## A crystal with the wanted longitudinal speed of sound among crystals that contain phosphorus

This report tracks a search among 11 crystals that contain phosphorus for a longitudinal speed of sound of 4.674 km/s within 0.200 km/s, using PET-OMat-S in UPET, one candidate per run.

Each candidate's mean atomic mass is known beforehand:

```
candidate          mean atomic mass (u)
Al6SbP5 (P3m1)                     36.5
B4P3N (P-43m)                      18.8
Au3PS3 (R3c)                      102.6
Ga3In3As5P (Pmm2)                  79.9
AlGaInP3 (P6_3mc)                  50.7
AlGa2PN2 (P3m1)                    37.6
Ga4SbAs2P (P-42m)                  72.7
ZrCo3P2 (P6/mmm)                   55.0
AlIn5P6 (Pm)                       65.6
Na5Sb5P6H2 (Cm)                    50.6
TiSnP2N6 (Imm2)                    31.3
```

Among crystals that contain phosphorus, a higher mean atomic mass has mostly gone with a lower longitudinal speed of sound in earlier results, and the choice follows this.

We start with Ga3In3As5P. Its longitudinal speed of sound comes out as 4.299 km/s. The value falls short, so we choose a lower mean atomic mass. Ga4SbAs2P, with 72.7 u, gives 4.673 km/s. This crystal is therefore the one looked for. Search complete after two runs.